Runs with PBE in Quantum ESPRESSO are used to find the pressure at which Ca2TaBiO6 (I4/m) reaches a density of 6.86 g/cm³. A deviation of up to 0.04 g/cm³ is accepted. Calculations can be done for 0, 2.5, 5 and 10 GPa and for no other setting.

First run: at 0 GPa, the value is 6.52 g/cm³. The value so far is too low. We know that pressure raises the density. This points to 2.5 GPa as the next setting. It gives 6.64 g/cm³. The last two runs, joined by a straight line, hit the target near 7.1 GPa. The closest available setting is 5 GPa, which gives 6.76 g/cm³. That step helped, but not enough. We go on to 10 GPa. There the value is 6.98 g/cm³. No setting meets the target. The results for the neighbours 5 GPa and 10 GPa bracket 6.86 g/cm³, but both miss the tolerance. The nearest is 5 GPa, at 6.76 g/cm³. Linear interpolation puts the target near 7.3 GPa.